# Target volume per atom for GaIn3P4 (Cm): search over strain along [001] under uniaxial stress

Calculations with r2SCAN in VASP are used to determine the strain along [001] under uniaxial stress at which the volume per atom of GaIn3P4 (Cm) equals 24.353 Å³, within 0.010 Å³. Calculations are available only at the following settings: -1, -0.5, 0, +0.5 and +1 %.

Starting at 0 %, the calculation returns 24.301 Å³.

It is known that stretching a crystal usually gives it more volume. As the value was too low, the search moved to +1 %, and the result was 24.419 Å³.

From a straight line through the two latest runs, the target lies at about +0.44 %. The nearest setting available is +0.5 %. It gives 24.359 Å³.

This meets the target within the tolerance. In total, three runs were needed.